Using PET-OMAD-S+D3(BJ) in UPET 0.3.1, we search for the biaxial strain in the (0001) plane at which WMoTeS3 (P3m1) has a mean nearest-neighbour distance of 2.4266 Å, to within 0.0010 Å. Calculations are available only at -3, -1.5, 0 and +1.5 %.

The first run, at 0 %, gives 2.4415 Å. It is known that stretching a crystal usually moves its atoms apart. As the result was too high, the search moved to -1.5 % and obtained 2.4331 Å. A straight line through the two most recent points meets the target near -2.7 %. The run at -3 %, the nearest possible setting, yields 2.4260 Å. With this, the search for 2.4266 Å is complete after three runs.

For reference, the table gives all runs in the sequence in which they were performed.

```
strain (%)	mean nearest-neighbour distance (Å)
0	2.4415
-1.5	2.4331
-3	2.4260
```